Which of 8 crystals of space group Fm-3m has a Grüneisen parameter of 1.62, within 0.01? We calculated the Grüneisen parameter for one candidate at a time with r2SCAN in VASP. Previous calculations provide the bulk modulus for every candidate, listed below.

```
candidate	bulk modulus (GPa)
V3Cr	214.74
Ba2NbAlO6	175.90
VMo3	257.29
V3Mo	213.40
VCr3	263.89
Ba2ZrTiO6	171.80
Ba2TiNbO6	179.01
Ba2HfTiO6	177.81
```

For crystals of space group Fm-3m, earlier results show that a higher bulk modulus mostly goes with a smaller Grüneisen parameter. The choice of candidate follows this. First up is Ba2HfTiO6: its Grüneisen parameter comes out at 1.81. Too high. A higher bulk modulus should help, so V3Cr (214.74 GPa) comes next, giving 1.62. So this is the one, and the search is complete after two runs.